Objective: identify which of 10 crystals of space group R3m has an entropy at 298 K of 34.43 J/(K·mol of atoms), within 0.90 J/(K·mol of atoms). The entropy at 298 K is calculated with PET-OMAD-S in UPET, one candidate at a time.

The candidates and their known mean atomic mass values are as follows.

| candidate | mean atomic mass (u) |
|---|---|
| AlN | 20 |
| Al2SbAs | 63 |
| MgCdS2 | 50 |
| MgHgS2 | 72 |
| MgSe | 52 |
| MgCdTe2 | 98 |
| BaTiO3 | 47 |
| AlBSbN | 43 |
| GaBP2 | 36 |
| MgCdSe2 | 74 |

Earlier results for crystals of space group R3m show that a higher mean atomic mass mostly goes with a higher entropy at 298 K. This guides the choice among crystals of space group R3m.

The search starts with AlN, which gives 10.34 J/(K·mol of atoms). The last value is too low. Moving to a higher mean atomic mass, the next candidate is MgCdSe2, with 74 u. It gives 38.60 J/(K·mol of atoms). By a linear estimate from the last two results, the target lies at a mean atomic mass near 66 u. Al2SbAs, at 63 u, is the closest remaining candidate and gives 30.48 J/(K·mol of atoms). From a straight line through the two latest results, the target corresponds to a mean atomic mass of about 68 u. The next candidate is MgHgS2, at 72 u, with a result of 35.05 J/(K·mol of atoms). This crystal satisfies the requirement, so no further candidates are checked. Total: four runs.